### Selecting from crystals that contain tungsten by density

Using PET-OMAD-S in UPET 0.3.1, candidates from 13 crystals that contain tungsten are calculated one after another to find a density of 15.148 g/cm³, within 0.200 g/cm³. The following table gives the mean atomic mass of each candidate, which is already known.

| candidate | structure | mean atomic mass (u) |
|---|---|---|
| Re3WB8 | Imm2 | 69 |
| W2Se3O3 | Cmmm | 82 |
| Ta3WC2N2 | Cm | 97 |
| TaW3 | Cu3Au type | 183 |
| TaWMo6 | Pm | 118 |
| WSn2 | P6_222 | 140 |
| Ta2WMo2 | C2/m | 148 |
| Ti2W3 | I4/mmm | 129 |
| WMo2N3 | C2/m | 70 |
| TaNb2WC4 | R3m | 75 |
| AlW6 | Fmmm | 161 |
| WSiGe | Cmmm | 95 |
| V2W2B3C | Cm | 64 |

In earlier results for crystals that contain tungsten, the density is mostly higher where the mean atomic mass is higher. This is used to choose the next candidate.

Starting with WSn2, the calculation gives 12.201 g/cm³.

Since the result is below the target, the next candidate has a higher mean atomic mass. The choice is TaW3 (183 u), which gives 18.424 g/cm³.

Drawing a straight line through the two latest results gives a mean atomic mass of about 160 u. Among the remaining crystals, AlW6 (161 u) is nearest, with a result of 17.256 g/cm³.

Since the result is above the target, the next candidate has a lower mean atomic mass. The choice is Ta2WMo2 (148 u), which gives 15.102 g/cm³.

That value lies close enough to 15.148 g/cm³, and this crystal ends the search after four runs.